At which strain along [0001] under uniaxial stress does the minimum direct gap of AlGa3P4 (P3m1) reach 1.48 eV, within 0.01 eV? Calculations with LDA in GPAW 26.7.0 answer the question. Calculations are available only at -2, -1, 0, +1 and +2 %.

At 0 %, the first calculation gives 1.42 eV. Too low so far. A second run at +1 % is needed to see which way to go, and it gives 1.49 eV. This meets the target of 1.48 eV within the tolerance, which ends the search. To hit exactly 1.48 eV, interpolation between the runs suggests a setting of about +0.86 %.